Search among zirconium vacancies for a target defect formation energy

This search looks among 10 zirconium vacancies for a defect formation energy of 14.1 eV, within 0.5 eV, calculating one candidate at a time with MACE-MPA-0 in MACE.

For the candidates, earlier calculations provide the outward shift of the neighbours listed here.

```
candidate  crystal structure                                                defect  mean outward shift of neighbours (Å)
Zr2HfN3               I4/mmm                          Zr vacancy, cell of 29 atoms                                  0.06
ZrSiO                 P4/nmm                          Zr vacancy, cell of 23 atoms                                  0.17
ZrAl3                 I4/mmm                          Zr vacancy, cell of 35 atoms                                 −0.06
Zr2HfTiO8                 Pm            Zr vacancy (site 1 of 2), cell of 23 atoms                                  0.26
Zr6CN5                 P-3m1            Zr vacancy (site 3 of 3), cell of 35 atoms                                  0.09
ZrP                rock salt                          Zr vacancy, cell of 31 atoms                                 −0.10
Zr2Ti3                    Cm  Zr vacancy (next to 6 Ti and 6 Zr), cell of 29 atoms                                 −0.12
Zr3C2                   R-3c                          Zr vacancy, cell of 29 atoms                                  0.11
ZrTaC2                  R-3m                          Zr vacancy, cell of 27 atoms                                  0.06
ZrHfO4                  C2/m                          Zr vacancy, cell of 35 atoms                                  0.25
```

Among zirconium vacancies, a larger outward shift of the neighbours has mostly gone with a higher defect formation energy in earlier results. The search uses this as a guide. First, the Zr vacancy in ZrSiO is calculated, giving 3.3 eV. The Zr vacancy in Zr2HfTiO8 follows, as its outward shift of the neighbours of 0.26 Å is larger and the last result was too low. The result is 13.8 eV. The target of 14.1 eV is met by the Zr vacancy in Zr2HfTiO8, with 13.8 eV, after two runs.